Which of 11 crystals that contain copper has a Fermi velocity of 4.066 ×10⁵ m/s, within 0.200 ×10⁵ m/s? The candidates are calculated one by one with PBEsol in VASP 6.6.1.

The table below gives, for each candidate, the volume per atom from earlier calculations.

| candidate | structure | volume per atom (Å³) |
|---|---|---|
| CuIr3 | P-6m2 | 13.613 |
| NiCuRu | P3m1 | 11.911 |
| AlNiCuRh | Pmm2 | 12.251 |
| Cu2AgIr | P4/mmm | 13.268 |
| CoCuMo2 | P3m1 | 13.352 |
| Ni3Cu | P-6m2 | 10.617 |
| CuW | CsCl type | 13.515 |
| CuBi | rock salt | 21.058 |
| Cu2PF | P-4m2 | 13.436 |
| Co2NiCu | P-6m2 | 10.636 |
| TiGaCu2 | Heusler | 13.098 |

In earlier results for crystals that contain copper, the volume per atom and the Fermi velocity mostly rise together: a larger volume per atom goes with a higher Fermi velocity. This is used to select candidates.

1. The search begins with AlNiCuRh, which gives 2.741 ×10⁵ m/s.
2. As the value falls short of the target, the next candidate is chosen with a larger volume per atom. This is CuIr3 (13.613 Å³), which yields 3.991 ×10⁵ m/s.

This identifies the crystal sought, after two runs.